# Crystals of three elements: search by Debye temperature

Among 12 crystals of three elements, we look for a Debye temperature of 795 K, within 10 K. One candidate at a time, MACE-MPA-0 calculations in MACE give the Debye temperature.

We start from the mean atomic mass, already known for all candidates:

\begin{tabular}{lr}
\hline
candidate & mean atomic mass (u) \\
\hline
MnSnBi (Fmmm) & 127.5 \\
ScAgO3 (cubic perovskite) & 40.2 \\
SiGe5N8 (R-3m) & 35.9 \\
Fe4Co3Pd (Cmmm) & 63.3 \\
TiNbRu4 (F-43m) & 90.8 \\
TaCrO4 (Cmmm) & 49.5 \\
Mn3Cu5Ag2 (P4/mmm) & 69.8 \\
Ni4P3S5 (R3) & 40.7 \\
Al5SbAs4 (R3m) & 55.6 \\
ZrPtGe2 (P4/nmm) & 107.9 \\
Zn4Ga2O7 (P6\_3/mmc) & 39.5 \\
AlFe6Ge2 (P-62m) & 56.4 \\
\hline
\end{tabular}

The choice of candidates follows earlier results for crystals of three elements, in which those with a higher mean atomic mass mostly show a lower Debye temperature.

We begin with TaCrO4 and obtain a Debye temperature of 549 K.

This is too low, so we move to a crystal with a lower mean atomic mass: SiGe5N8, with 35.9 u. It gives 788 K.

The search therefore ends with this crystal as the one we are looking for.